### The longitudinal speed of sound as a search criterion across crystals that contain silicon

This search covers 15 crystals that contain silicon. We seek a longitudinal speed of sound of 6.12 km/s within 0.10 km/s. Each candidate is calculated in turn with MACE-MPA-0 in MACE. Known values of volume per atom from earlier calculations:

| candidate | volume per atom (Å³) |
|---|---|
| WMoSi2Ge2 (P4/mmm) | 14.5 |
| TiW3Si2C6 (P31m) | 11.9 |
| Pd2SiGe (Pmc2_1) | 15.5 |
| Ni2SiGe (P2_1) | 12.1 |
| Zr2HfSi3C6 (P31m) | 13.3 |
| ScTiInSiO7 (P1) | 13.0 |
| Ti3Co3Si2Ge (P-6) | 13.2 |
| MgCdSi2As2P2 (P-4) | 22.9 |
| SiGe5N8 (I-4) | 11.4 |
| Zn4SiGe3O12 (R3) | 9.6 |
| Si5Sn (Imm2) | 22.8 |
| Ba3Al3Si2Ge (R32) | 27.7 |
| SiGe3Sn2N8 (Pm) | 13.7 |
| NiPd2PtSi4 (Pm) | 14.2 |
| Ti3VSi4Ge4 (Imm2) | 14.8 |

In earlier results for crystals that contain silicon, a lower longitudinal speed of sound mostly comes with a larger volume per atom. Candidates are chosen with this in mind. A first calculation, for SiGe3Sn2N8, gives 6.74 km/s. Too high, so a crystal with a larger volume per atom is tried: Pd2SiGe, at 15.5 Å³, which gives 4.76 km/s. By a straight line through the last two points, the target lies near a volume per atom of 14.3 Å³. We take NiPd2PtSi4, with 14.2 Å³, and obtain 5.36 km/s. We report a negative result. Based on the data and the selection rule, the sought crystal should have a volume per atom from 13.7 Å³ to 14.2 Å³. The remaining candidates all lie outside this interval. SiGe3Sn2N8 came closest, with 6.74 km/s.